To find which of 12 crystals of three elements reaches a net spin moment per atom of 1.35 μB within 0.06 μB, the candidates are calculated one by one with r2SCAN in VASP. Relaxed structures were taken from a prior step with PBEsol.

Earlier calculations give the density of states near the Fermi level of each candidate, as listed below.

| candidate | DOS within 0.2 eV of the Fermi level (states/eV per atom) |
|---|---|
| CrNiB8 (C2/m) | 0.28 |
| ZnCuO2 (P-4m2) | 0.39 |
| FeCoPd (P3m1) | 0.95 |
| Fe4Co3Ni (Cmmm) | 0.81 |
| MnCr3S4 (P2/m) | 0.55 |
| GdScSi4 (I-4m2) | 0.34 |
| Co2NiPd (Pmmm) | 0.83 |
| CrCoBr4 (Cmmm) | 0.68 |
| BaCoS2 (P4/nmm) | 0.48 |
| GaFe3O (Pm-3m) | 0.65 |
| CdCoTe2 (R3m) | 0.51 |
| MnFePt6 (Fm-3m) | 0.68 |

Among crystals of three elements, a higher density of states near the Fermi level has mostly gone with a larger net spin moment per atom in earlier results, and the choice of candidates follows this. For CrNiB8, the first candidate, the net spin moment per atom comes out as 0.13 μB. To bring the value up, the next candidate is GaFe3O, whose density of states near the Fermi level is higher at 0.65 states/eV per atom. The result is 1.34 μB. Since the result is close enough to the target of 1.35 μB, this is the crystal sought, found after two runs.